To find which of 10 films with (001) faces has an ionisation energy of 6.05 eV within 0.10 eV, candidates are calculated singly with PBEsol in the unnamed code. Below is the band gap of each candidate, taken from earlier calculations.

| candidate | crystal structure | film | band gap (eV) |
|---|---|---|---|
| HfTiO4(001) | P2/c | 5.1 Å | 2.929 |
| LaBiO4(001) | C2/c | 10.3 Å | 0.635 |
| InSb(001) | Pa-3 | 4.0 Å | 1.353 |
| GeN2(001) | Pa-3 | 7.0 Å | 0.892 |
| MoPbO4(001) | I4_1/a | 12.0 Å | 2.507 |
| Ba2SrS3(001) | Immm | 13.2 Å | 1.939 |
| Pb2TeSe(001) | C2/m | 7.3 Å | 0.271 |
| ZrO2(001) | Pnma | 4.8 Å | 3.389 |
| TaAlO4(001) | C2/m | 6.1 Å | 4.366 |
| LaAs2(001) | P2_1/c | 10.2 Å | 0.201 |

The choice among films with (001) faces is guided by earlier results. Within films with (001) faces, a larger band gap mostly comes with a higher ionisation energy.

1. A first calculation for Ba2SrS3(001) yields 3.77 eV.
2. Since the value is below the target, ZrO2(001) is chosen for its larger band gap of 3.389 eV. Its result is 5.95 eV.

This crystal satisfies the target, and no further candidates are needed.